Screening crystals of space group P6/mmm for a chosen maximum zone-centre phonon frequency without LO shift

Among 12 crystals of space group P6/mmm, one with a maximum zone-centre phonon frequency without LO shift of 807.01 cm⁻¹, within 20.00 cm⁻¹, is sought. Candidates are calculated one at a time with SevenNet-l3i5 in SevenNet. Earlier calculations supply the following values of volume per atom:

| candidate | volume per atom (Å³) |
|---|---|
| PtPb | 24.1 |
| SrHfCu10 | 14.8 |
| LaFe3Si2 | 14.7 |
| MgCo6Si6 | 12.0 |
| IrPb | 22.1 |
| TiAl6Co6 | 12.8 |
| TiCo6Si6 | 11.8 |
| FeCoSn2 | 17.6 |
| ZrIr3B2 | 13.2 |
| AgRu3Si2 | 15.9 |
| NbB2 | 9.4 |
| Cs2Zn3N2O | 29.3 |

Among crystals of space group P6/mmm, a larger volume per atom mostly goes with lower values of maximum zone-centre phonon frequency without LO shift, according to earlier results. The search uses this.

Calculated first, MgCo6Si6 gives 480.96 cm⁻¹.

That is too low, so a crystal with a smaller volume per atom comes next: NbB2, with 9.4 Å³. It gives 794.92 cm⁻¹.

This crystal is the one looked for, found after two runs.